Question: at what strain along [111] under uniaxial stress is the longitudinal speed of sound of BP (zinc blende) equal to 11.41 km/s, within 0.01 km/s? Method: PBEsol calculations with Quantum ESPRESSO. Only the settings -0.75, 0, +0.75 and +1.5 % are available for runs.

At +0.75 %, the first result is 11.31 km/s. The value is too low. With only one run we cannot yet tell which direction raises it, so a second run follows at 0 %: 11.36 km/s.

Draw a straight line through the last two results: it hits the target near -0.75 %. The nearest setting we can use is -0.75 %, and it gives 11.41 km/s. That is close enough to 11.41 km/s, so we stop.